# Candidate search by band gap across crystals of space group Cc that contain carbon

Using GPAW 26.7.0 with PBE, 8 crystals of space group Cc that contain carbon are screened one at a time for a band gap of 1.20 eV, within 0.06 eV. Earlier calculations give the volume per atom for every candidate, as listed below.

```
candidate  volume per atom (Å³)
GeSe4C                     27.2
SiC3                        7.5
CO2                         8.1
GeTe4C                     33.1
Ge2CSO                     18.3
SiC2N4                      7.6
SiGeCSO                    17.3
Si2CSO                     16.2
```

As earlier results for crystals of space group Cc that contain carbon show, a larger volume per atom usually means a smaller band gap. Candidates are chosen with this in mind.

GeTe4C was calculated first and gives 0.32 eV.

Next, GeSe4C, picked for its smaller volume per atom of 27.2 Å³ because the last value was too low. It returns 1.20 eV.

This is the crystal the search was looking for, so it ends here.